# The onset of strong absorption of BeO (P4_2/mnm) as a function of biaxial strain in the (100) plane

The aim is to determine at which biaxial strain in the (100) plane the onset of strong absorption of BeO (P4_2/mnm) reaches 8.7 eV, within 0.1 eV. This is addressed with calculations at the mBEEF level in VASP 6.6.1. Calculations are available only at 0, +1, +2 and +3 %.

Initially, a run is made at 0 %. It returns 9.1 eV. A value that is too high at the very edge of the range leaves only one direction open. Accordingly, +1 % is tried next, with a result of 9.0 eV. The result approached the target without reaching it, so the search continues in the same direction. At +3 % the value is 8.7 eV. With this result inside the tolerance, the search is complete after three runs.